## Biaxial strain in the (100) plane needed for a given minimum direct gap in Al7GaSb4As4 (Cm)

Search over biaxial strain in the (100) plane for Al7GaSb4As4 (Cm). Target minimum direct gap: 0.42 eV ± 0.01 eV. Method PBEsol, program VASP. The grid of settings is fixed at -1.5, 0, +1.5 and +3 %, so every run has to use one of these.

The starting run, at -1.5 %, yields 0.47 eV. Too high on the first run, which already used an extreme setting. The search can only continue on the opposite side. 0 % gives 0.43 eV. This is within tolerance of the target, so the search ends.